This example searches among 15 crystals of space group I4/mmm that contain ruthenium. The goal is a maximum zone-centre phonon frequency without LO shift of 410.81 cm⁻¹, within 20.00 cm⁻¹. Each run calculates one candidate with PET-OMat-S in UPET. The mean atomic mass is known in advance for each crystal. Here are the values.

```
candidate	mean atomic mass (u)
Al2Ru	51.68
HoRu2Sn2	120.90
Hf2RuN3	83.35
GdRu2Pb2	154.76
YRu2P2	70.60
YAl8Ru4	54.54
PtRu4	119.87
Nb8Ru	93.81
Ru8W	110.27
Al4Co2CuRu	48.80
GaRu3	93.23
Hf2VRu2N5	68.01
Co4RuSi10	41.18
GdGa8Ru4	86.10
Ir2RuSi6	72.67
```

To choose, we look at earlier results for crystals of space group I4/mmm that contain ruthenium. There, a lower maximum zone-centre phonon frequency without LO shift mostly goes with a higher mean atomic mass. For Hf2VRu2N5, the first candidate, we get 622.18 cm⁻¹. This is too high. So we pick a crystal with a higher mean atomic mass: Ru8W, with 110.27 u. It gives 220.66 cm⁻¹. Draw a straight line through the last two points. It meets the target near a mean atomic mass of 90.26 u. The closest remaining candidate is GaRu3 (93.23 u). The result is 232.16 cm⁻¹. The value is below the target. The next candidate should have a lower mean atomic mass. We take Ir2RuSi6, whose mean atomic mass is 72.67 u. The result is 353.18 cm⁻¹. A linear estimate from the last two results gives a mean atomic mass of about 62.88 u. Among the crystals left, YRu2P2 is nearest, at 70.60 u. There we get 410.02 cm⁻¹. This crystal meets the target of 410.81 cm⁻¹. We stop after five runs.